The goal is to find the share of Sb replaced by P that gives AlSb (zinc blende) a linear thermal expansion coefficient at 300 K of 3.59 ×10⁻⁶/K, within 0.05 ×10⁻⁶/K. Calculations with PBEsol in VASP 6.6.1 are used for this. We were limited to runs at 0, 25, 50, 75 and 100 %.

At 100 %, the first run gives 2.87 ×10⁻⁶/K. The first result, taken at the outermost setting, was under the target. The search can only move one way from there, so 75 % followed, giving 3.37 ×10⁻⁶/K.

The direction of the last step was correct. It was just too small. A run further on, at 50 %, gives 3.62 ×10⁻⁶/K. The result of 3.62 ×10⁻⁶/K is within the tolerance. So the target is reached at 50 %. The search needed three runs. An interpolation between the runs gives about 53.0 % for exactly 3.59 ×10⁻⁶/K.

The following table gives each run in the order of calculation.

\begin{tabular}{lr}
\hline
share replaced (\%) & linear thermal expansion at 300 K (×10⁻⁶/K) \\
\hline
100 & 2.87 \\
75 & 3.37 \\
50 & 3.62 \\
\hline
\end{tabular}